Among 13 crystals that contain tin, we look for one with a minimum direct gap of 4.937 eV, within 0.100 eV. The minimum direct gap is calculated with HSE06@PBE using GPAW 26.7.0, for one candidate after another. The crystal structures were relaxed beforehand with PBE, a different method from the one used for these values.

The table below gives the known mean atomic mass of each candidate.

```
candidate,structure,mean atomic mass (u)
CsSnPbBr5,Fmmm,107.3
SnPb3Te4,P4/mmm,156.3
ZrGeSn2O8,I-4,44.1
Hf5SnN8,R-3m,80.2
Cs2CaSnBr6,P4/mmm,90.4
Ge5SnN8,R-3m,42.4
Rb2SnCl6,Fm-3m,55.8
GeSnO4,Cc,42.6
GeSnO4,P2/c,42.6
CsSnI2Cl,P4/mmm,108.2
HfSi2SnO8,Pmmm,40.1
SnPb2O4,I4/mmm,85.3
SnPO3,P2_1/c,39.5
```

Among crystals that contain tin, earlier results show a general pattern: where the mean atomic mass is higher, the minimum direct gap is mostly smaller. This helps guide the search. The first candidate is GeSnO4 (P2/c), with a minimum direct gap of 2.877 eV. That is too low, so the next candidate should have a lower mean atomic mass: SnPO3, at 39.5 u. It gives 4.964 eV. Since the result lies within the tolerance of the target, this is the crystal we were searching for.